### Matching a set minimum direct gap for Al2O3 (R-3c) by varying the biaxial strain in the (0001) plane

At which biaxial strain in the (0001) plane does the minimum direct gap of Al2O3 (R-3c) come to 6.07 eV, within 0.02 eV? Calculations with PBEsol, run in GPAW, are used to find out. The settings open to calculation are limited to -2.25, -1.5, -0.75 and 0 %.

The first run, at -1.5 %, gives 6.19 eV. This lies above the target. To establish the direction, a second run is carried out at -2.25 %, which gives 6.30 eV. A linear estimate from the last two runs puts the target at roughly -0.68 %. The closest setting available is -0.75 %, and it gives 6.07 eV. The target is met at -0.75 %, where the value is 6.07 eV. The search took three runs.